The pressure is sought at which LaYGa2O6 (P4/mmm) has a lattice parameter a of 5.3382 Å (tolerance 0.0050 Å). Runs are done with LDA in CP2K 2026.2. Runs can only be made at the following settings: 0, 3, 6 and 12 GPa.

Run 1 at 0 GPa: 5.3878 Å. The result so far is too high, and pressure usually shortens the lattice parameters. On that basis the search continues with 3 GPa, which returns 5.3632 Å. A straight line through the two latest points meets the target near 6.0 GPa, so 6 GPa is chosen. Result: 5.3402 Å. This is within tolerance of the target, and the search ends.

The runs described above are listed below in the order in which they were carried out.

| pressure (GPa) | a (Å) |
|---|---|
| 0 | 5.3878 |
| 3 | 5.3632 |
| 6 | 5.3402 |